Target: a band gap of 2.22 eV for ZnS (wurtzite), give or take 0.01 eV. The setting to find is the biaxial strain in the (11-20) plane. Calculations are done with revPBE in Quantum ESPRESSO. The available settings are -3.6, -2.4, -1.2 and 0 %. There are no runs at any other setting.

At -1.2 %, the result is 2.15 eV.

That is too low, and one run does not tell us which way to go. So a second run at 0 %: it gives 2.10 eV.

On a straight line through the last two results, the target sits at about -2.9 %. At -2.4 %, the nearest setting, we get 2.19 eV.

A linear estimate from the last two runs gives about -3.2 %. The closest available setting is -3.6 %, and it gives 2.22 eV.

That is within the tolerance, so the search stops here.